For Nb2O5 (C2/m), we searched for the biaxial strain in the (100) plane yielding a strain normal to the plane of 0.7 % within 0.1 %, with each run calculated at the r2SCAN level in the unnamed plane-wave code. Runs can be carried out only at -1.5, -0.75, +0.75 and +1.5 %, with no intermediate settings.

We began at +1.5 %, which yields -1.2 %. It is known that a crystal that is stretched in a plane usually gets thinner across it. As the value reached so far is too low, the search moves to the side this points to, where -0.75 % gives 0.7 %. The result lies close enough to 0.7 % to fall within the tolerance, and no further runs are needed.